The mean nearest-neighbour distance of 17 crystals of space group P-4m2 is calculated one by one with GFN1-xTB in tblite until one comes to 2.58 Å within 0.01 Å. Candidates listed with their known mean atomic mass:

| candidate | mean atomic mass (u) |
|---|---|
| Ga3InAs4 | 78 |
| CuAgBr2 | 83 |
| Al3Ga3As4P2 | 54 |
| Be2TeSe | 56 |
| GaIn2BP4 | 54 |
| GaAlP2 | 40 |
| Al2AsP | 40 |
| Si14GeSn | 37 |
| Ge3Sn | 84 |
| AlIn5P6 | 66 |
| TaSi5Ge6 | 63 |
| Si6GeSn4C | 61 |
| Ga2AsP | 61 |
| SiGeSn2 | 85 |
| Si2GeSn | 62 |
| AlGa7As8 | 70 |
| Zr3HfS8 | 59 |

The candidates are crystals of space group P-4m2. Earlier results for crystals of space group P-4m2 indicate that a higher mean atomic mass mostly comes with a larger mean nearest-neighbour distance, and this guides which candidate is tried.

The search begins with Si6GeSn4C, whose mean nearest-neighbour distance comes out at 2.42 Å.

Too low: the search moves to a higher mean atomic mass, choosing SiGeSn2 (85 u). The result is 2.62 Å.

By linear estimate from the last two results, the target lies near a mean atomic mass of 80 u. The closest remaining candidate, Ga3InAs4 at 78 u, gives 2.49 Å.

Linear estimate: a mean atomic mass of about 83 u. The nearest remaining candidate, CuAgBr2 (83 u), gives 2.57 Å.

This matches the target of 2.58 Å within the tolerance, so the crystal is the one looked for.